For In2AsP (P-4m2), we search for the pressure that brings the volume per atom to 26.575 Å³. A result within 0.040 Å³ counts as a match. The method is PET-OMAD-S, and the program is UPET. The runs are limited to 0, 0.5, 1 and 2 GPa.

At 1 GPa, the first run gives 26.353 Å³.

It is known that pressure lowers the volume per atom. The current value is too low, so the next setting was 0.5 GPa. This run gave 26.563 Å³. This is within the tolerance of the target, so the search ends.